At what pressure does the volume per atom of InCuSn (P4mm) reach 20.05 Å³, within 0.05 Å³? Calculations with PBEsol in VASP 6.6.1 answer this. Only 0, 1, 2 and 4 GPa can be used as settings.

First run: 20.35 Å³ at 0 GPa.

So far the result is too high. Since pressure lowers the volume per atom, the search moves to 1 GPa. The value there is 20.05 Å³.

This lies close enough to the target of 20.05 Å³. The search stops after two runs.